## Screening films with (110) faces by ionisation energy: a guide for beginners

This search asks which of 8 films with (110) faces reaches an ionisation energy of 6.17 eV, with a tolerance of 0.05 eV. The calculations use LDA in PySCF and treat the candidates one by one. The geometry of each crystal was taken from a previous relaxation, which used r2SCAN as its method. The table below lists the band gap of all candidates, taken from calculations done earlier.

| candidate | crystal structure | film | band gap (eV) |
|---|---|---|---|
| CdSe(110) | zinc blende | 6.6 Å | 1.4 |
| HgSe(110) | zinc blende | 13.0 Å | 0.3 |
| Pb7SeS6(110) | C2/m | 8.3 Å | 1.1 |
| GeO2(110) | I-42d | 9.0 Å | 2.3 |
| SrH2(110) | fluorite | 8.3 Å | 1.3 |
| TlI(110) | CsCl type | 11.9 Å | 1.6 |
| Cd3SeS2(110) | Cmc2_1 | 6.3 Å | 1.8 |
| HfSnS4(110) | Imma | 5.1 Å | 1.0 |

Earlier work on films with (110) faces shows a trend that helps here, since a larger band gap tends to come with a higher ionisation energy. Following this trend, we can pick the next candidate more sensibly.

A first calculation for SrH2(110) gives 3.59 eV. That falls short of the target, so we move to a larger band gap and calculate GeO2(110) (2.3 eV). The result is 8.23 eV. From a linear estimate based on the last two results, the target lies at a band gap of about 1.9 eV. Among those left, Cd3SeS2(110) is nearest (1.8 eV) and gives 6.15 eV. Since this result falls within the tolerance, we have found the crystal that matches 6.17 eV, after three runs.